Finding a wanted band gap among crystals that contain lead

Among 13 crystals that contain lead, you look for a band gap of 2.38 eV, with a tolerance of 0.08 eV. The calculations run one by one in VASP with mBJ. The crystal structures were relaxed with r2SCAN+rVV10 before these calculations. Here is the known mean atomic mass of each candidate.

```
candidate,mean atomic mass (u)
PbS (rock salt),120
PbSe (rock salt),143
SnPb2O4 (P1),85
ZnPbSe2 (Cm),108
Pb3O4 (P2_1/c),98
HgPbSe2 (Cm),141
MgPbSe2 (Cm),97
GeSnPb2F8 (P4mm),63
PbO (P4/nmm),112
PbS (Cmcm),120
Sn5PbO8 (P-1),66
SnPb5O8 (P-1),92
NbPb2BiO6 (Pmm2),81
```

The choice follows a trend from earlier results for crystals that contain lead. Where the mean atomic mass is higher, the band gap is mostly smaller.

1. You start with PbS (rock salt), which gives 1.11 eV.
2. That is too low, so the next candidate has a lower mean atomic mass: SnPb2O4, with 85 u. It gives 2.43 eV.

That matches the target of 2.38 eV, and the search ends after two runs.